### Matching a target mean nearest-neighbour distance within crystals of space group P6_3/mmc

Among 12 crystals of space group P6_3/mmc, we look for a mean nearest-neighbour distance of 1.73 Å, within 0.02 Å, by computing one candidate at a time with rev-vdW-DF2 in VASP. The candidates and their known mean atomic mass are as follows.

\begin{tabular}{lr}
\hline
candidate & mean atomic mass (u) \\
\hline
Se2C & 56.7 \\
InAu2 & 169.6 \\
Ta2Al3Pt & 106.3 \\
WTe2 & 146.3 \\
Cr2SbP2 & 57.5 \\
NbSe2 & 83.6 \\
NbS2 & 52.3 \\
NbTe2 & 116.0 \\
AsF5 & 28.3 \\
Cu & 63.5 \\
Mn2BiP2 & 76.2 \\
InSe & 96.9 \\
\hline
\end{tabular}

In earlier results for crystals of space group P6_3/mmc, crystals with a higher mean atomic mass mostly show a larger mean nearest-neighbour distance. The search relies on this trend. For NbSe2, the first candidate, the calculation gives 2.62 Å. The result lies above the target, which points to AsF5 with its lower mean atomic mass of 28.3 u. It yields 1.72 Å. The value matches the target of 1.73 Å within the tolerance, so this crystal ends the search after two runs.